### Finding the biaxial strain in the (0001) plane that gives NbN (NiAs type) the wanted basal-plane product of resistivity and mean free path

We seek the biaxial strain in the (0001) plane at which NbN (NiAs type) attains a basal-plane product of resistivity and mean free path of 30.195 ×10⁻¹⁶ Ω m² to within 0.200 ×10⁻¹⁶ Ω m², determining it through r2SCAN calculations in the unnamed code. It should be kept in mind that the available settings are limited to -1, 0, +1 and +2 %.

A calculation at 0 % provides the starting value of 28.538 ×10⁻¹⁶ Ω m². Being too low, the value calls for a second run to find the direction, and at +1 % this yields 27.264 ×10⁻¹⁶ Ω m². On a linear estimate the target lies at about -1.3 %, and at -1 %, the nearest setting available, one obtains 30.283 ×10⁻¹⁶ Ω m². This value is within the tolerance of the target, so no further runs were needed, and the search was complete after three runs.